At which strain along [1-100] under uniaxial stress does InAlN2 (P3m1) reach a volume per atom of 13.36 Å³, within 0.01 Å³? Runs with PET-OMat-S in UPET answer this. We can compute at 0, +0.75, +1.5 and +2.25 %, and at no setting in between.

First run at +2.25 % gives 13.40 Å³. Current result: too high. Because stretching a crystal usually gives it more volume, +0.75 % is the setting to try next. The run gives 13.30 Å³. Straight-line estimate: +1.65 %. Next run at +1.5 %, the nearest available, returns 13.35 Å³. This result is close enough to 13.36 Å³, and the search ends.